This search looked for the biaxial strain in the (0001) plane at which VSnSe2S2 (P3m1) had a strain normal to the plane of 1.16 %, within 0.20 %. All runs used LDA in SIESTA. Only the settings -1.6, -0.8, +0.8 and +1.6 % were accessible to the calculations.

The first run, at +0.8 %, gave -0.96 %.

Because a crystal that is stretched in a plane usually gets thinner across it, a value that was too low pointed towards -1.6 %. The run at -1.6 % gave 1.90 %.

From the last two runs, a linear estimate placed the target near -0.98 %. We used the closest available setting, -0.8 %, and obtained 1.04 %.

This met the requirement, and no further runs were made.